Which pressure gives TaP (I4_1md) the required lattice parameter a

PET-OMAD-S calculations in UPET 0.3.1 locate the pressure that gives TaP (I4_1md) a lattice parameter a of 3.279 Å, within 0.002 Å. The setup permits calculations at 0, 2, 4 and 8 GPa and at no other settings.

The first run, at 0 GPa, gives 3.312 Å. The current result is too high, and pressure usually shortens the lattice parameters. The search therefore tries 4 GPa next and obtains 3.295 Å. The linear estimate from the last two runs puts the target near 7.8 GPa. We run the closest setting, 8 GPa, and get 3.280 Å. That result meets the tolerance, and the search ends after three runs.

The table below gives the full sequence of runs, in the order in which we made them.

```
pressure (GPa)  a (Å)
0               3.312
4               3.295
8               3.280
```